The lattice parameter a of AlNi (CsCl type) depends on the pressure. Using PBE in Quantum ESPRESSO, we search for the setting that brings it to 2.881 Å, within 0.002 Å. Calculations can be carried out only at the following settings: 0, 2, 4 and 8 GPa.

The first run, at 0 GPa, gives 2.894 Å.

The value obtained so far is too high. Since pressure usually shortens the lattice parameters, the next run uses 2 GPa, which gives 2.882 Å.

With this value the target of 2.881 Å is met within the tolerance, and the search is finished.